### A screen of crystals that contain molybdenum for a chosen density

We sought, among 10 crystals that contain molybdenum, one with a density of 5.370 g/cm³, within 0.200 g/cm³. The density was calculated for one candidate at a time, using MACE-MPA-0 in MACE 0.3.16. For every candidate, the mean atomic mass is available beforehand, as listed below.

| candidate | mean atomic mass (u) |
|---|---|
| ZrRu2MoN2 (P4mm) | 69.6 |
| Al2RhMo (P4/mmm) | 63.2 |
| TiMo3 (Pm-3n) | 83.9 |
| Ti3MoSi2 (Fmm2) | 49.3 |
| WMo2N3 (P-3m1) | 69.6 |
| TiNi2MoSi4 (P2/m) | 46.7 |
| Mo2AlC (P6_3/mmc) | 57.7 |
| Cr2Mo (cubic Laves) | 66.6 |
| WMo2N3 (C2/m) | 69.6 |
| TiNbMoSi6 (P2) | 45.0 |

Among crystals that contain molybdenum, a higher mean atomic mass has mostly gone with a higher density in earlier results. The search was guided by this relation.

We began with TiNi2MoSi4, whose density comes out as 5.867 g/cm³.

With the value above the target, we turned to TiNbMoSi6, whose mean atomic mass is lower at 45.0 u, giving 5.310 g/cm³.

Accordingly, this is the crystal being sought, found after two runs.